# The shear modulus across crystals of space group Cmm2 that contain oxygen and the search for a target value

We search 12 crystals of space group Cmm2 that contain oxygen for a shear modulus of 102.9 GPa. The tolerance is 1.0 GPa. Candidates are calculated one at a time with MACE-MPA-0 in MACE. The volume per atom of every candidate is known from earlier calculations. Here they are.

| candidate | volume per atom (Å³) |
|---|---|
| Hf2NbIrO8 | 12.309 |
| Mg2TaSb3O12 | 11.649 |
| Zr2HfSiO8 | 11.709 |
| HfWGe2O8 | 11.085 |
| Mg2Sb3AsO12 | 11.135 |
| ZrSiSn2O8 | 11.498 |
| HfSiSn2O8 | 11.302 |
| Hf2SiGeO8 | 10.603 |
| Hf2VMoO8 | 12.131 |
| TiSiSn2O8 | 10.812 |
| Cu2Ag2SO | 19.371 |
| WGe2PbO8 | 11.693 |

For crystals of space group Cmm2 that contain oxygen, volume per atom and shear modulus tend to move in opposite directions. A larger volume per atom mostly means a lower shear modulus. This trend steers the search. The first candidate is TiSiSn2O8. Its shear modulus comes out as 111.8 GPa. The last result is too high. So the next candidate has a larger volume per atom: ZrSiSn2O8, at 11.498 Å³. It gives 102.4 GPa. This is the crystal we wanted. No further candidates are needed.